Searching crystals that contain barium for a wanted density

In this exercise, the density of 13 crystals that contain barium is calculated one at a time with PBE+U in VASP 6.6.1 until one comes within 0.09 g/cm³ of 6.45 g/cm³. Each candidate's mean atomic mass is given below. It does not need to be calculated:

```
candidate          structure  mean atomic mass (u)
BaTi2SnO6             P4/mmm                    45
BaTiO3      cubic perovskite                    47
BaZrTiSnO6             F-43m                    49
BaSrTiSnO6             F-43m                    49
BaPd2As2              P4/mmm                   100
Ba2TiTaO6             P4/mmm                    60
BaTiO3                    Pm                    47
BaTiSO2               P4/mmm                    50
Ba2TiSnO6              Fm-3m                    54
BaZrAl2O6                R32                    38
Ba2ZrTiO6              Fm-3m                    51
BaTiAl2O6                R32                    34
BaHfAl2O6                R32                    47
```

The choice is guided by earlier results for crystals that contain barium, where a higher density is mostly found together with a higher mean atomic mass.

First, BaZrTiSnO6 is calculated, giving 5.90 g/cm³. With the value below the target, Ba2TiTaO6 is chosen for its higher mean atomic mass of 60 u. It yields 7.22 g/cm³. Taking a straight line through the last two points, the target falls at a mean atomic mass of about 54 u. Nearest among the rest is Ba2TiSnO6 at 54 u, giving 6.44 g/cm³. Here the search ends, since this is the crystal we wanted.